Which pressure brings Cs2AgBiBr6 (Fm-3m) to the wanted lattice parameter a?

We calculate the lattice parameter a of Cs2AgBiBr6 (Fm-3m) with LDA in GPAW 26.7.0 at several values of the pressure, and stop when it reaches 10.728 Å within 0.020 Å. At present the workflow accepts just the settings 0, 1.5, 3 and 4.5 GPa.

We begin with a run at 0 GPa, which gives 11.001 Å.

The result so far is too high. Since pressure usually shortens the lattice parameters, the search moves to 1.5 GPa, which gives 10.854 Å.

Drawing a straight line through the last two results, we expect the target at about 2.8 GPa. The closest setting we can use is 3 GPa, which gives 10.732 Å.

This lies within the tolerance, and the search closes after three runs.